Crystals of two elements: identification of a crystal with a target electronic permittivity

Which of 8 crystals of two elements has an electronic permittivity of 4.8 within 0.1? Candidates are calculated one after the other with revPBE in the unnamed code.

Values of minimum direct gap for each candidate, from earlier calculations, are listed below.

| candidate | structure | minimum direct gap (eV) |
|---|---|---|
| MgTe | NiAs type | 1.8 |
| CaTe | rock salt | 2.7 |
| TiO2 | P4_2/mnm | 1.9 |
| HfO2 | Pbca | 4.0 |
| HfO2 | fluorite | 3.8 |
| Ta2O5 | Cmmm | 2.8 |
| HfO2 | P4_2/nmc | 4.8 |
| CaSe | rock salt | 3.1 |

Among crystals of two elements, a larger minimum direct gap has mostly been found together with a lower electronic permittivity in earlier results. This trend is used to select candidates.

The search starts with Ta2O5, which gives 5.3.

Since the value is above the target, CaSe is chosen next for its larger minimum direct gap of 3.1 eV. It yields 5.5.

Contrary to expectation, CaSe lies further from the target. Factors other than the minimum direct gap evidently matter, and the search goes on. Since the value is above the target, HfO2 (fluorite) is chosen next for its larger minimum direct gap of 3.8 eV. It yields 5.3.

The result exceeds the target. The next candidate has a larger minimum direct gap: HfO2 (Pbca) (4.0 eV), which gives 4.8.

This crystal is the one sought, and the search ends.